This search looks among 12 crystals of space group R-3m for a minimum direct gap of 2.009 eV within 0.100 eV. Each candidate is calculated in turn with HSE06@PBE in GPAW. As input, the calculations used structures previously relaxed with PBEsol. The mean atomic mass is already known for each candidate and is listed below.

| candidate | mean atomic mass (u) |
|---|---|
| AgBiS2 | 95.2 |
| LuAgO2 | 78.7 |
| BaSnTe2 | 127.8 |
| Ba2BrN | 92.1 |
| BaCaS2 | 60.4 |
| SrHgO2 | 80.1 |
| Na2BrF | 36.2 |
| Ba2HN | 72.4 |
| BaCdCl2F2 | 59.8 |
| Na2ClF | 25.1 |
| Na2IF | 48.0 |
| SrSnF4 | 47.1 |

For crystals of space group R-3m, earlier results indicate that minimum direct gap mostly falls where mean atomic mass is higher. The search uses this to pick candidates.

The search begins with SrHgO2, which gives 4.315 eV. Too high. Next is BaSnTe2, whose mean atomic mass of 127.8 u is higher, with a result of 1.735 eV. The value lies below the target. A candidate with a lower mean atomic mass is needed. AgBiS2, at 95.2 u, gives 1.768 eV. Too low. Next is Ba2BrN, whose mean atomic mass of 92.1 u is lower, with a result of 2.020 eV. That matches 2.009 eV closely enough, so the search stops after four runs.